## Screening crystals of space group I4/mmm for a given mean nearest-neighbour distance

We now ask which of 11 crystals of space group I4/mmm has a mean nearest-neighbour distance of 2.777 Å, within 0.020 Å. The mean nearest-neighbour distance is calculated with HISS in the unnamed plane-wave code, one candidate at a time.

The following table shows the mean atomic mass for all candidates, taken as known.

```
candidate	mean atomic mass (u)
AuPt2	195.71
Zr3C2N	51.95
Pt3W	192.27
CuPt2	151.24
Pt	195.08
Ni4CuSn2Sb	82.19
Hf3C2N	95.58
MoSi2	50.71
ZrNb2CN2	52.84
Nb2W	123.22
AgPt2	166.01
```

The choice is guided by what earlier results show for crystals of space group I4/mmm. Within this group, a higher mean atomic mass mostly comes with a larger mean nearest-neighbour distance. The calculation for Zr3C2N comes first and gives 2.309 Å. This is too low, so we turn to a crystal with a higher mean atomic mass: Pt3W, whose mean atomic mass is 192.27 u. It gives 2.731 Å. Since the value is too low, the next candidate should have a higher mean atomic mass. We take AuPt2, with 195.71 u, which gives 2.776 Å. This is close enough to the target, so we have found the crystal in question.